### Adjusting the biaxial strain in the (110) plane until ScAl3 (Cu3Au type) has the wanted density

At what biaxial strain in the (110) plane does ScAl3 (Cu3Au type) reach a density of 3.25 g/cm³, to within 0.01 g/cm³? I run LDA calculations in VASP 6.6.1 to answer that. I can run the calculations at -4.5, -3, -1.5 and 0 % and at no other settings.

At 0 %, the first run comes out at 3.17 g/cm³. At this point the result is too low, and stretching a crystal usually lowers its density. That points to -1.5 %, and the run there gives 3.25 g/cm³. That is within the tolerance, and the search stops here.